Picking out one of the crystals of two elements with a given maximum zone-centre phonon frequency without LO shift

The task is to find, among 9 crystals of two elements, a crystal with a maximum zone-centre phonon frequency without LO shift of 170.2 cm⁻¹, to within 3.0 cm⁻¹, calculating one candidate at a time with EAM in LAMMPS 22 Jul 2025.

The table below gives the mean atomic mass, which we already have for each candidate.

| candidate | structure | mean atomic mass (u) |
|---|---|---|
| CuAg | P3m1 | 85.71 |
| NiAg3 | Pmm2 | 95.58 |
| CoAg3 | R-3m | 95.64 |
| TaW3 | Cmmm | 183.12 |
| Co3Pd | R-3m | 70.80 |
| Ag2Mo | Immm | 103.90 |
| NiAu7 | Fm-3m | 179.69 |
| Au5Pd3 | I4/mmm | 163.01 |
| Ta2W | P-3m1 | 181.91 |

We lean on earlier results for crystals of two elements here, which show that those with a higher mean atomic mass mostly have a lower maximum zone-centre phonon frequency without LO shift. Beginning with NiAg3, we get a maximum zone-centre phonon frequency without LO shift of 191.0 cm⁻¹. The value lies above the target. A crystal with a higher mean atomic mass should help, so Ag2Mo (103.90 u) is next, giving 169.9 cm⁻¹. That matches the target of 170.2 cm⁻¹, so this is the crystal the search was after.